The aim of this part of the work was to locate the biaxial strain in the (0001) plane for which the volume per atom of Co (hcp) equals 11.18 Å³ within a tolerance of 0.03 Å³. The calculations were carried out with MACE-MPA-0 in MACE 0.3.16. Since runs are possible only at -2, -1, 0, +1 and +2 %, the answer is restricted to these values.

The first calculation, at 0 %, gives 10.87 Å³.
It is known that stretching a crystal usually gives it more volume. As the current result was too low, this pointed to +1 % as the next setting, and the run there gave 11.02 Å³.
The straight line defined by the last two results crosses the target at approximately +2.1 %, so the next run was made at +2 %, the nearest available setting. It yields 11.18 Å³.
At +2 %, the value of 11.18 Å³ meets the target of 11.18 Å³, after three runs in total.